For Fe (I4/mmm), the pressure that gives a maximum zone-centre vibration frequency of 278.22 cm⁻¹ within 0.40 cm⁻¹ is determined with PBE, using VASP 6.6.1. Only the settings 0, 1.5, 3 and 6 GPa are available for runs.

At 1.5 GPa, a value of 272.90 cm⁻¹ is obtained in the first run.

A second run at 6 GPa is needed, because the first value is too low and one run gives no direction. It yields 278.46 cm⁻¹. This is within the tolerance, and the search ends after two runs.